At what strain along [11-20] under uniaxial stress does CaMg2Sb2 (P-3m1) get a band gap of 0.804 eV, within 0.002 eV? Calculations with PBE in VASP 6.6.1 answer that. As for the grid, it covers -1, -0.5, 0, +0.5 and +1 % and nothing in between, since no other settings could be run.

At 0 %, the first calculation comes out at 0.797 eV.
To see which way to go from a value that is too low, a second run at -1 % is needed. It gives 0.804 eV.
With that, the target is met within tolerance and no further runs are needed.